## Finding the share of Te replaced by S that gives AlTe (rock salt) a target mean nearest-neighbour distance

The task is to find the share of Te replaced by S at which AlTe (rock salt) has a mean nearest-neighbour distance of 2.57 Å, to within 0.02 Å. The mean nearest-neighbour distance is calculated with r2SCAN in GPAW. The available settings are 0, 25, 50, 75 and 100 %, and no other values can be run.

The search begins with a run at 50 %, which gives 2.77 Å.

The value lies above the target, but from one run we cannot tell which way to move. A run at 0 % gives 2.92 Å.

Since the result moved away from the target, the next setting is 100 %, in the opposite direction. It gives 2.58 Å.

That result is close enough to 2.57 Å, and the search stops after three runs.